Finding a target entropy at 298 K among crystals that contain tellurium

The question was which of 9 crystals that contain tellurium had an entropy at 298 K of 45.9 J/(K·mol of atoms), within 0.5 J/(K·mol of atoms). It was answered by PBEsol calculations in Quantum ESPRESSO, one candidate after another. Each candidate's mean atomic mass was known beforehand, as listed here.

| candidate | mean atomic mass (u) |
|---|---|
| Be4Te3S (P-43m) | 56.4 |
| BaTe (rock salt) | 132.5 |
| Zn3HgTe4 (P-43m) | 113.4 |
| Ca4TeSe3 (Pm-3m) | 65.6 |
| RbKTe (half-Heusler) | 84.1 |
| MgHg3Te4 (P-43m) | 142.1 |
| K4TeSe (P4/mmm) | 60.5 |
| ZnCd3Te4 (P-43m) | 114.1 |
| KLiTe (P4/nmm) | 57.9 |

Among crystals that contain tellurium, a higher mean atomic mass mostly went with a higher entropy at 298 K in earlier results, and the search made use of this. The first calculation, for RbKTe, gave an entropy at 298 K of 52.0 J/(K·mol of atoms). To bring the value down, a lower mean atomic mass was needed. K4TeSe, with a mean atomic mass of 60.5 u, came next and gave 46.1 J/(K·mol of atoms). The value was within the tolerance, so this crystal was taken as the result of the search.